At which share of In replaced by Al would the volume per atom of In4Sb3N (P-43m) come to 26.34 Å³, within 0.30 Å³? This was determined by MACE-MPA-0 calculations in MACE. The set of settings at which runs could be made was restricted to 0, 25, 50, 75 and 100 %.

At 25 %, the first run gave 28.00 Å³. Being too high, the first result alone did not indicate which way to move. A second run at 0 % gave 29.73 Å³. From the last two runs, a linear estimate placed the target near 49 %. The nearest available setting, 50 %, gave 26.36 Å³. This met the tolerance, and no further runs were needed. In total, three runs were made.